### Screening of crystals with the half-Heusler structure for a given effective electron mass

We screen 9 crystals with the half-Heusler structure for an effective electron mass of 1.6 mₑ, with a tolerance of 0.1 mₑ. Each calculation uses LDA in ABINIT and treats a single candidate. Known values of the minimum direct gap, from earlier calculations, are listed for each candidate in the table.

| candidate | minimum direct gap (eV) |
|---|---|
| NbFeAs | 1.34 |
| ZrCoAs | 1.97 |
| ZrCoSb | 1.78 |
| ZrCoBi | 1.75 |
| ZrRuTe | 1.20 |
| TaRuAs | 1.09 |
| LiAgS | 0.42 |
| ZrCoP | 2.02 |
| TaRuP | 1.70 |

Previous results on crystals with the half-Heusler structure indicate that the effective electron mass is mostly larger where the minimum direct gap is larger. The search relies on this trend.

The first candidate is NbFeAs. Its effective electron mass comes out as 0.3 mₑ.

Since the value is below the target, we try ZrCoP, with a larger minimum direct gap of 2.02 eV. This gives 2.5 mₑ.

By a linear estimate, the target corresponds to a minimum direct gap of about 1.74 eV. ZrCoBi, at 1.75 eV, is the nearest remaining choice. It yields 1.6 mₑ.

This lies within the tolerance, so this crystal is the one looked for.